Calculations with PBE in GPAW 26.7.0 were used to find, among 10 crystals that contain tin, one whose effective hole mass is 2.4 mₑ, within 0.1 mₑ. One candidate was calculated at a time. Structural relaxation had been carried out beforehand with PBEsol. The table below gives the band gap for each candidate, as obtained in earlier calculations.

```
candidate         band gap (eV)
Si2SnC (P31m)             0.332
ZrSnPb2O6 (P4mm)          2.350
SiGeSn2O8 (Pmmm)          1.107
Li8SnO6 (P6_3cm)          2.427
SnPb3F8 (Pm-3m)           3.530
PtSnS4 (Imma)             0.777
Mg2GeSnN4 (Pc)            1.879
MgScGaSnN4 (Pm)           1.302
Si2GeSnO8 (Pm)            2.373
Hf3SnO8 (Immm)            2.598
```

In the search, use was made of earlier results for crystals that contain tin, which show that a larger effective hole mass is mostly found together with a larger band gap.

A value of 0.7 mₑ was obtained for ZrSnPb2O6, the first candidate.

Too low, so the search moved to a larger band gap, choosing SnPb3F8 at 3.530 eV. It gave 2.3 mₑ.

This agrees with the target of 2.4 mₑ within the tolerance, and the search was concluded with this crystal. In total, two runs were made.